Target: an in-plane stress of −4.201 GPa for GaN (zinc blende), within 0.900 GPa. Setting: biaxial strain in the (110) plane. Method: PBE in CP2K 2026.2. Calculations are available only at -2.4, -1.2, +1.2 and +2.4 %.

Run one uses −2.4 % and gives −9.393 GPa. The value so far is too low. Since more stretching needs more tensile stress, the next run uses −1.2 %. It gives −4.596 GPa. It matches the target of −4.201 GPa within the tolerance. No further runs are needed.